# Selecting from sheets that contain iodine on the basis of energy above the bulk

Here 11 sheets that contain iodine are searched for an energy above the bulk of 0.207 J/m², within 0.009 J/m², with one candidate at a time calculated by PET-OMat-S+D3(BJ) in UPET. For each candidate, earlier calculations give the mean nearest-neighbour distance shown in the table.

| candidate | form | mean nearest-neighbour distance (Å) |
|---|---|---|
| Sb2IBrO2 | 2 layers | 2.58 |
| BiSbI6 | 3 layers | 3.04 |
| MgCdI4 | single layer | 2.94 |
| ThTe2I2 | single layer | 2.99 |
| Bi2I5Br | single layer | 3.02 |
| NdIO | single layer | 2.71 |
| ZrPI | 3 layers | 2.70 |
| BiSbSe2I2 | 2 layers | 2.85 |
| InTeI | 2 layers | 2.90 |
| NiICl | single layer | 2.53 |
| LaIO | 2 layers | 2.75 |

Earlier results for sheets that contain iodine show that those with a larger mean nearest-neighbour distance mostly have a lower energy above the bulk, which guides the choice among these candidates. For Sb2IBrO2, the first candidate, the result is 0.343 J/m². With the result above the target, BiSbSe2I2 is chosen for its larger mean nearest-neighbour distance of 2.85 Å. It gives 0.445 J/m². The result for BiSbSe2I2 went the wrong way, which shows that the mean nearest-neighbour distance is not the only thing that counts. The search continues from here. Since the result is too high, the next candidate has a larger mean nearest-neighbour distance. This is BiSbI6, at 3.04 Å, and it gives 0.214 J/m². Since this is within the tolerance of the target value, this crystal is the one that was looked for, found after three runs.